Among 11 crystals of space group Cmc2_1, the one with a maximum zone-centre phonon frequency without LO shift of 342.10 cm⁻¹, within 30.00 cm⁻¹, was sought. The maximum zone-centre phonon frequency without LO shift was calculated for one candidate at a time at the PBEsol level with the unnamed plane-wave code. Below, the volume per atom known from earlier calculations is tabulated for each of the candidates.

```json
[
  {"candidate": "Ge2As2O", "volume per atom (Å³)": 21.0},
  {"candidate": "Mg2SbN3", "volume per atom (Å³)": 13.5},
  {"candidate": "Ag2SnSeS2", "volume per atom (Å³)": 24.7},
  {"candidate": "Sr2MgSb2", "volume per atom (Å³)": 33.0},
  {"candidate": "MgCd2S3", "volume per atom (Å³)": 24.0},
  {"candidate": "LuTaO4", "volume per atom (Å³)": 13.0},
  {"candidate": "Mg2AsN3", "volume per atom (Å³)": 12.0},
  {"candidate": "Cu2SiS3", "volume per atom (Å³)": 17.1},
  {"candidate": "MgZrTiO5", "volume per atom (Å³)": 12.3},
  {"candidate": "Li2PNO2", "volume per atom (Å³)": 9.6},
  {"candidate": "Mg2PN3", "volume per atom (Å³)": 10.8}
]
```

Among crystals of space group Cmc2_1, a larger volume per atom has been found in earlier results to go mostly with a lower maximum zone-centre phonon frequency without LO shift, and the selection was guided accordingly.

1. For Mg2SbN3, the first candidate, the maximum zone-centre phonon frequency without LO shift was calculated as 723.30 cm⁻¹.
2. Since the value exceeded the target, Ag2SnSeS2, with a larger volume per atom of 24.7 Å³, was calculated next, yielding 346.73 cm⁻¹.

Since this result lies within the tolerance, the search was concluded with this crystal.